### Determination of the share of Ga replaced by In that yields a prescribed mean nearest-neighbour distance in GaN (wurtzite)

At which share of Ga replaced by In does the mean nearest-neighbour distance of GaN (wurtzite) come to 2.0228 Å, within 0.0050 Å? This is determined below with PET-OMat-S+D3(BJ) in UPET 0.3.1. The settings considered here are restricted to 0, 12.5, 50, 75 and 100 %.

A first calculation at 75 % gives 2.0352 Å. This value is too high, and a single run does not show in which direction to proceed, so a second run is made at 50 %. It gives 2.0098 Å. Between the neighbouring settings 50 % and 75 %, the computed values pass the target of 2.0228 Å, but neither is within the tolerance. The smallest deviation is found for 75 %, at 2.0352 Å. Interpolating linearly between the two gives an estimate of about 63 % for the target.